# Selecting a crystal by band gap from crystals of space group P-4m2 that contain oxygen

Which of 10 crystals of space group P-4m2 that contain oxygen has a band gap of 1.51 eV, within 0.20 eV? We calculate the band gap for one candidate at a time with WC in Quantum ESPRESSO 7.5. The crystal structures come from a prior relaxation with PBE. The following table gives the mean atomic mass of the candidates, known before the search.

```
candidate  mean atomic mass (u)
YNbO4                      41.0
NbVO4                      34.6
TiNbO4                     34.1
LuTaO4                     70.0
Hf3SnO8                    65.2
NbAlO4                     30.6
ZrHfO4                     55.6
LaNbO4                     49.3
ScNbO4                     33.6
ZrHf3O8                    62.9
```

The search draws on earlier results for crystals of space group P-4m2 that contain oxygen, which show that a higher mean atomic mass mostly comes with a larger band gap.

A calculation on ZrHf3O8 opens the search and returns 4.34 eV. This is too high, so the next candidate has a lower mean atomic mass: NbVO4, at 34.6 u. It gives 0.00 eV. A straight line through the last two results puts the target at a mean atomic mass of about 44.4 u. Of the remaining candidates, YNbO4 comes nearest (41.0 u) and gives 1.65 eV. This crystal is the one the search looks for, so the search ends here.